Here I looked for the pressure that gives W3MoSe8 (Pmm2) a lattice parameter c of 5.6520 Å, allowing a deviation of 0.0050 Å. All runs used PBE+D3(BJ) in VASP. Since the calculations can only be done at 0, 1.5, 3 and 6 GPa, the question really comes down to which of these settings gets closest.

The first run, at 0 GPa, gives 5.6821 Å. The current result is too high, and pressure usually shortens the lattice parameters. Putting those two together, the next setting to try was 3 GPa. It gave 5.6271 Å. Drawing a straight line through the last two results puts the target at roughly 1.6 GPa. The closest setting I could use is 1.5 GPa, and it gives 5.6535 Å. That is within the tolerance, so the search stops here.